Finding a crystal with a given minimum optical phonon frequency among crystals of two elements

Below, 11 crystals of two elements are examined one at a time until one has a minimum optical phonon frequency within 9 cm⁻¹ of 270 cm⁻¹. Each minimum optical phonon frequency is calculated with LDA in CP2K.

Earlier calculations give the volume per atom for every candidate, as shown in the following table.

| candidate | volume per atom (Å³) |
|---|---|
| SiC (wurtzite) | 10.08 |
| Ga3Ge (C2/m) | 17.66 |
| CuN2 (fluorite) | 8.71 |
| SiGe (Ama2) | 20.61 |
| TeSe (P3_221) | 27.41 |
| Y2S3 (P-3m1) | 21.82 |
| InS (C2/m) | 22.15 |
| TiSe2 (CdI2 type) | 20.10 |
| RbC8 (P6/mmm) | 13.00 |
| BP (Fmm2) | 15.89 |
| V3As (Pm-3n) | 12.43 |

Earlier results for crystals of two elements show that those with a larger volume per atom mostly have a lower minimum optical phonon frequency. This guides the choice of the next candidate. For the first candidate, TiSe2, the minimum optical phonon frequency comes out as 144 cm⁻¹. The value lies below the target. The next candidate, RbC8, has a smaller volume per atom of 13.00 Å³ and yields 60 cm⁻¹. Contrary to the rule of thumb, RbC8 takes us further from the target. The volume per atom clearly does not decide everything, and we carry on. Since the value falls short of the target, CuN2 was taken next because of its smaller volume per atom of 8.71 Å³. The result is 360 cm⁻¹. Drawing a straight line through the last two results, we expect the target near a volume per atom of 10.00 Å³. SiC, with 10.08 Å³, is the nearest remaining candidate and gives 264 cm⁻¹. This crystal meets the target of 270 cm⁻¹, and the search stops after four runs.